**Which of the crystals that contain aluminium has the wanted density**

Question: which of 16 crystals that contain aluminium has a density of 7.09 g/cm³, within 0.20 g/cm³? Density was calculated one candidate at a time with SCAN in VASP 6.6.1. Candidates with their known mean atomic mass:

| candidate | structure | mean atomic mass (u) |
|---|---|---|
| ScAl3N4 | Cm | 22.7 |
| LaMgAlO4 | I4mm | 36.3 |
| Al2Cu3Ag | P3m1 | 58.7 |
| Al6As3P2N | P3m1 | 38.6 |
| Sc3Al2GaN6 | Cm | 28.5 |
| TiAlRu | Amm2 | 58.6 |
| NbAl5Ni4 | P4/mmm | 46.3 |
| Al2O3 | R3m | 20.4 |
| Ti4AlInC2 | P-6m2 | 44.7 |
| ZrAl2PbO6 | R32 | 44.8 |
| Al3Ga2InP5N | Cm | 42.0 |
| AlNi | P2_13 | 42.8 |
| ScAlN2 | R-3m | 25.0 |
| ZrAlAg2BO6 | R3m | 40.1 |
| InAlN2 | P-4m2 | 42.5 |
| Al2CdS4 | I-4 | 42.1 |

The choice is guided by earlier results for crystals that contain aluminium, where a higher mean atomic mass mostly came with a higher density.

The first run, for ScAl3N4, gives 3.34 g/cm³. The result is too low. Al2Cu3Ag, whose mean atomic mass is 58.7 u and so higher, gives 7.20 g/cm³. That is close enough to 7.09 g/cm³ to be within the tolerance, so this crystal is the one sought.